## Which of the crystals that contain arsenic has the wanted estimated Vickers hardness?

Which of 14 crystals that contain arsenic has an estimated Vickers hardness of 4.26 GPa, within 0.10 GPa? We calculate the estimated Vickers hardness for one candidate at a time with MACE-MPA-0 in MACE 0.3.16. Earlier calculations provide the formation energy of every candidate. We collect them in the following table.

\begin{tabular}{lr}
\hline
candidate & formation energy (eV/atom) \\
\hline
GaIn5Sb3As3 (Cm) & -0.166 \\
In7As6P (R3m) & -0.242 \\
Ga2In4As5P (Cm) & -0.272 \\
Al3Ga2AsP4 (R3m) & -0.528 \\
GaIn5As4P2 (Pm) & -0.247 \\
In4As3P (Pc) & -0.244 \\
In3SbAsP (P3m1) & -0.165 \\
AlGa3SbAs3 (Amm2) & -0.299 \\
AlIn5As2P4 (P3m1) & -0.274 \\
GaInSbAs (Pmm2) & -0.188 \\
Al3GaSbAs3 (Pmm2) & -0.353 \\
Al2GaIn3Sb3As3 (Pm) & -0.211 \\
Al4As2PN (Cm) & -0.558 \\
Al6Ga2As7P (Cm) & -0.466 \\
\hline
\end{tabular}

Earlier results for crystals that contain arsenic show that those with a higher formation energy mostly have a lower estimated Vickers hardness, and we use this to guide the choice.

Starting with AlIn5As2P4, we get 4.09 GPa. The value is too low. AlGa3SbAs3 has a lower formation energy, namely -0.299 eV/atom, so it comes next, giving 4.24 GPa. So AlGa3SbAs3 is the crystal we were looking for, with 4.24 GPa, found after two runs.